The search concerns Ti2V2Si3Ge (Pm): which strain along [100] under uniaxial stress gives a mean nearest-neighbour distance of 2.464 Å, within 0.001 Å? It is carried out with MACE-MPA-0 in MACE. Only the settings -2.4, -1.2, 0, +1.2 and +2.4 % can be used for runs.

First, 0 % is tried, giving 2.450 Å.

So far the result is too low. It is known that stretching a crystal usually moves its atoms apart. The next setting was therefore +2.4 %, which gave 2.464 Å. At +2.4 % the result, 2.464 Å, meets the target. The search stops here.